For YN (rock salt), find the share of Y replaced by Ti that gives a density of 5.506 g/cm³, within 0.020 g/cm³. Method PBE, program Quantum ESPRESSO 7.5. Choice of setting is restricted to 0, 25, 50, 75 and 100 %.

Start at 25 %, giving 5.709 g/cm³.

Too high. A second run at 75 % shows which way to go. It gives 5.496 g/cm³.

The target of 5.506 g/cm³ is met within tolerance, so the search stops here.